Tuning the in-plane stress of GaAlN2 (P3m1) by biaxial strain in the (0001) plane

I ask at which biaxial strain in the (0001) plane the in-plane stress of GaAlN2 (P3m1) reaches 3.88 GPa, within 0.90 GPa, and answer it with PBE calculations in VASP. Calculations can be done at -2, -1, +1 and +2 % and at no other settings.

I start at -1 % and obtain -4.43 GPa. I next try +1 %, because the current value is too low and more stretching needs more tensile stress. The run gives 4.10 GPa.

The result falls inside the tolerance, and I stop the search at this point. If I interpolate between the runs, exactly 3.88 GPa falls at roughly +0.95 %.